For Na6BiSb (P-6m2), the strain along [0001] under uniaxial stress is sought at which the volume per atom equals 29.90 Å³ within a tolerance of 0.04 Å³. The calculations are done with PBEsol in GPAW. Calculations can be carried out only at the following settings: -1, 0, +1 and +2 %.

A first run is made at 0 %. It gives 29.64 Å³.

The result so far is too low, and since stretching a crystal usually gives it more volume, the setting +2 % is the appropriate next step. It gives 30.14 Å³.

Taking the last two runs and assuming a straight line, the target is expected near +1.0 %. The nearest possible setting is +1 %, and it gives 29.89 Å³.

This result is acceptable within the tolerance, which ends the search.